Pt4Si3Ge (Pm): setting the transverse strain by strain along [100] under uniaxial stress

We look for the strain along [100] under uniaxial stress that brings the transverse strain of Pt4Si3Ge (Pm) to 0.79 % (tolerance 0.08 %), calculating with PBEsol in VASP 6.6.1. Runs are restricted to -2.4, -1.2, +1.2 and +2.4 %, and no other settings can be requested.

A first run at +2.4 % yields −0.81 %. So far the result is too low. It is known that a crystal that is stretched in one direction usually shrinks across it, so −1.2 % is the next setting to try. It gives 0.41 %.

From a linear estimate the target lies at about −2.3 %. Running at the nearest setting, −2.4 %, yields 0.82 %. With this result inside the tolerance, the search is complete.